Which of 9 sheets that contain cadmium has an ionisation energy of 6.309 eV, within 0.100 eV? We calculate the ionisation energy one candidate at a time with HSE06@PBE in GPAW. Geometries come from an earlier relaxation with PBE+D3(BJ).

Previously calculated band gaps of the candidates are given below.

| candidate | form | band gap (eV) |
|---|---|---|
| MgCdCl4 | single layer | 5.581 |
| CdGeCl6 | single layer | 3.876 |
| CdI2 | parallel, I over I | 3.196 |
| ZnCdCl4 | 3 layers | 5.153 |
| CaCdCl4 | single layer | 5.461 |
| CaCdH4O4 | 2 layers | 4.365 |
| ZnCd3Se4 | 3 layers | 1.905 |
| CdCl2 | 3 layers | 4.943 |
| ZnCdBr4 | 2 layers | 4.207 |

Earlier results show that sheets that contain cadmium with a larger band gap mostly have a higher ionisation energy. The selection follows this trend.

1. CaCdCl4 is tried first, with an ionisation energy of 9.022 eV.
2. To lower the result, the next candidate has a smaller band gap: CdI2 at 3.196 eV, yielding 6.825 eV.
3. The value is too high. ZnCd3Se4, with a smaller band gap (1.905 eV), gives 6.321 eV.

This is the crystal sought, found after three runs.